The search runs over 9 crystals of the CsCl type. The target elastic constant C12 is 50.0 GPa, within 4.0 GPa. One candidate at a time gets a PET-OMat-S calculation in UPET. First, the known values. Earlier calculations give each candidate's volume per atom, as listed here.

```
candidate  volume per atom (Å³)
InRh                     16.971
LaAl                     27.484
MgAg                     18.528
HfCo                     15.747
HfPd                     18.343
ScCo                     15.200
ZrZn                     18.631
ZnAu                     16.165
YAg                      24.202
```

Here is a rule of thumb for crystals of the CsCl type. When the volume per atom is larger, the elastic constant C12 is mostly lower. Earlier results support this, and we use it to choose.

First up is HfPd, which gives 143.4 GPa.

Above target. We go to LaAl, with its larger volume per atom of 27.484 Å³, and get 39.4 GPa.

Too low. We move to ZrZn, whose volume per atom is smaller at 18.631 Å³. That gives 93.2 GPa.

The value is above the target. Next comes a crystal with a larger volume per atom: YAg, at 24.202 Å³. Its result is 47.7 GPa.

This is close enough to 50.0 GPa. So this crystal is the one we wanted.